## Strain along [010] under uniaxial stress as a route to a target band gap in ScAlGaInO6 (Cm)

The strain along [010] under uniaxial stress is varied until the band gap of ScAlGaInO6 (Cm) comes to 2.93 eV, within 0.01 eV. The runs use PBEsol in VASP. A run can be set up at -0.8, 0, +0.8 and +1.6 %, but not at any other setting.

At 0 %, the first value is 2.90 eV. This is below the target, and one run cannot tell which way to move. A second run at +1.6 % gives 2.81 eV. By a linear estimate from the last two runs, the target lies at about -0.53 %. The next run uses the nearest setting, -0.8 %, and gives 2.94 eV. This result is close enough to the target, so no further run is needed.